# Selecting a crystal by volume per atom among crystals of space group P2/m that contain tin

Which of 12 crystals of space group P2/m that contain tin has a volume per atom of 23.264 Å³, within 0.600 Å³? The volume per atom is calculated with PBEsol in VASP 6.6.1, one candidate at a time. The mean atomic mass of each candidate is already known and is listed below.

| candidate | mean atomic mass (u) |
|---|---|
| PtSnTe4 | 137 |
| SiSn3O8 | 43 |
| V4GeSn3 | 79 |
| FeCoSn2 | 88 |
| Sn2Pb2P2BrCl | 104 |
| InAu2PdSn4 | 136 |
| Sn4Pb2Te3Se3 | 126 |
| HfZn4SnO8 | 49 |
| TaPt2SnTe8 | 143 |
| HfGeSn2O8 | 51 |
| Pt3SnTe8 | 144 |
| Ag3PtSn4 | 124 |

Among crystals of space group P2/m that contain tin, a higher mean atomic mass has mostly gone with a larger volume per atom in earlier results. The search uses this as a guide. Starting with Ag3PtSn4, the volume per atom comes out as 21.816 Å³. Since the result is too low, InAu2PdSn4 is chosen for its higher mean atomic mass (136 u). It gives 23.187 Å³. This is within the tolerance of the target, so this crystal is the one sought.